For ScGa3In2N6 (Cm), the share of Ga replaced by Al was sought at which the bulk modulus equalled 143.88 GPa to within 0.80 GPa. All runs used PET-OMat-S in UPET 0.3.1. The calculations could be set up at 0, 33.3, 66.7 and 100 % and at no other settings.

The starting point was 0 %. The result was 141.46 GPa. The initial setting was at one end of the range, and the result was too low. All remaining candidates lay on one side of it. The next run used 33.3 % and gave 145.41 GPa. The search was closed with no setting inside the tolerance. Results for 0 % and 33.3 %, which were neighbours in the available set, lay on either side of 143.88 GPa. 33.3 % gave the closer value, 145.41 GPa. A straight-line fit between them reached the target at approximately 20 %.